## Minimum direct gap of Si3GeO8 (Pmmm) as a function of strain along [100] under uniaxial stress

The aim was to find the strain along [100] under uniaxial stress for which the minimum direct gap of Si3GeO8 (Pmmm) equals 3.71 eV within 0.01 eV. All runs used LDA in SIESTA. All structures used here were relaxed beforehand with r2SCAN. Calculations are available only at the following settings: 0, +0.5, +1 and +1.5 %.

The first setting, 0 %, gives a value of 3.82 eV.
A value above the target at the limiting setting restricted the search to the settings on the opposite side. Accordingly, +0.5 % was chosen for the second run, and it gave 3.77 eV.
The straight line through the last two points meets the target at roughly +1.10 %. We therefore ran +1 %, the nearest available setting, and obtained 3.72 eV.
With the target of 3.71 eV reproduced within the tolerance, the search is complete.